Among 13 crystals of space group R-3, one with an elastic constant C33 within 9.00 GPa of 96.15 GPa is sought. Calculations with MACE-MPA-0 in MACE 0.3.16 are run for one candidate at a time. For each candidate, the volume per atom is already known from earlier calculations:

```
candidate  volume per atom (Å³)
ZnGeSe3                   25.13
YAlO3                     11.55
FeNiGe2O6                 11.38
ZnSiO3                     9.33
FeNiC2O6                   9.69
Mn5CuSe6                  19.66
FeNi3S8                   14.17
ZrCdO3                    13.88
MgAg2C2O6                 11.69
FeNiSi2O6                 11.10
Mg3FeS8                   17.69
Bi2TeO6                   16.43
Zr7Pb2O16                 13.34
```

The choice of candidates follows a pattern seen in earlier results for crystals of space group R-3: a larger volume per atom mostly comes with a lower elastic constant C33.

For ZrCdO3, the first candidate, the result is 169.45 GPa. Too high. The search turns to Mg3FeS8, whose volume per atom of 17.69 Å³ is larger, and finds 121.45 GPa. By a linear estimate from the last two results, the target corresponds to a volume per atom of about 19.70 Å³. Among those left, Mn5CuSe6 is nearest with 19.66 Å³. It gives 94.31 GPa. With this result, the search has found its crystal.